# The lattice parameter c of OsB2 (Pmmn) as a function of share of B replaced by C

The task is to find the share of B replaced by C at which OsB2 (Pmmn) has a lattice parameter c of 4.0843 Å, to within 0.0030 Å. Calculations with PET-MAD-S 1.6, run in UPET, are used for this. The setting can take only the values 0, 6.25, 12.5 and 25 %, and each run uses one of these.

Starting at 6.25 %, the calculation gives 4.0749 Å. This is too low. One run does not show which direction to take, so a second run is made at 0 %, giving 4.0669 Å. A linear estimate gives about 13.6 %. The next run uses the nearest available setting, 12.5 %, and yields 4.0830 Å. This is within the tolerance, so the search ends.

All runs described above are collected in the following table in the order of execution.

| share replaced (%) | c (Å) |
|---|---|
| 6.25 | 4.0749 |
| 0 | 4.0669 |
| 12.5 | 4.0830 |